Matching a target elastic constant C11 within crystals that contain barium

Among 15 crystals that contain barium, I want one whose elastic constant C11 is 301.1 GPa, within 9.0 GPa. I run PBE in CP2K, one candidate after another.

Earlier calculations give the formation energy of each candidate:

```
candidate         structure  formation energy (eV/atom)
BaSrZr2O6             I-42m                      -3.286
BaNbO3     cubic perovskite                      -2.826
Ba2HfNbO6            P4/mmm                      -3.112
BaTaO3     cubic perovskite                      -2.924
BaZrO3     cubic perovskite                      -3.284
BaPd2AsP               P4mm                      -0.740
BaSnO3     cubic perovskite                      -2.050
Ba2TiPbO6              P4mm                      -2.373
BaTiO3                  R3m                      -3.091
BaCd2As2              P-3m1                      -0.640
Ba3Sc2S6             I4/mmm                      -2.102
Ba2TiSnO6             Fm-3m                      -2.579
BaSi2                P6/mmm                      -0.268
Ba2TiTaO6            P4/mmm                      -3.061
Ba2HfTe4             I4/mmm                      -1.315
```

Earlier results for crystals that contain barium show that those with a higher formation energy mostly have a lower elastic constant C11. I use this to choose candidates.

I begin with BaSnO3 and get an elastic constant C11 of 225.9 GPa.

Below target. The next choice is BaNbO3, with a lower formation energy of -2.826 eV/atom, giving 310.6 GPa.

A straight line through the last two results puts the target at a formation energy of about -2.739 eV/atom. Of those left, Ba2TiSnO6 comes nearest, at -2.579 eV/atom. It gives 248.2 GPa.

I found no match. From the results so far and the rule behind the search, the crystal I want should have a formation energy between -2.826 eV/atom and -2.579 eV/atom, but none of the untried candidates falls in that range. The closest was BaNbO3, at 310.6 GPa.